Among 12 crystals of space group I4/mmm, we look for an elastic constant C11 of 254.5 GPa within 10.0 GPa, running PBEsol calculations in the unnamed code for one candidate at a time. Earlier calculations give the volume per atom for each candidate, as the table lists.

```json
[
  {"candidate": "Ti3MoC4", "volume per atom (Å³)": 9.9},
  {"candidate": "Ta3Pd2", "volume per atom (Å³)": 16.4},
  {"candidate": "Al4Co2CuRu", "volume per atom (Å³)": 12.1},
  {"candidate": "BaNbSb2", "volume per atom (Å³)": 28.9},
  {"candidate": "AlNi2", "volume per atom (Å³)": 11.2},
  {"candidate": "Sr2SiO4", "volume per atom (Å³)": 11.9},
  {"candidate": "V4W3", "volume per atom (Å³)": 14.1},
  {"candidate": "FeNi2", "volume per atom (Å³)": 10.6},
  {"candidate": "TaAl3", "volume per atom (Å³)": 15.6},
  {"candidate": "Ca4As2O", "volume per atom (Å³)": 22.1},
  {"candidate": "MnFe2Pt5", "volume per atom (Å³)": 14.1},
  {"candidate": "K5Ba2Sb3", "volume per atom (Å³)": 42.9}
]
```

Earlier results for crystals of space group I4/mmm show that those with a larger volume per atom mostly have a lower elastic constant C11, and this guides the choice.

For Al4Co2CuRu, the first candidate, we get 319.8 GPa. The result is too high, so we move to a crystal with a larger volume per atom: Ta3Pd2, with 16.4 Å³. It gives 264.4 GPa. The result identifies this crystal as the one sought, which completes the search.